The task: find the biaxial strain in the (100) plane that gives Ba2TiSnO6 (P4/mmm) a volume per atom of 13.680 Å³, within 0.030 Å³. We calculate with PBEsol in Quantum ESPRESSO 7.5. The runs exist for -1, 0, +1 and +2 %, and for no other settings.

We start at −1 %. The result is 13.136 Å³. Our current result is too low. Because stretching a crystal usually gives it more volume, we choose 0 % next. That run gives 13.320 Å³. A straight line through the last two runs reaches the target at about +2.0 %. The nearest available setting is +2 %. It gives 13.696 Å³. This is close enough. We end the search here.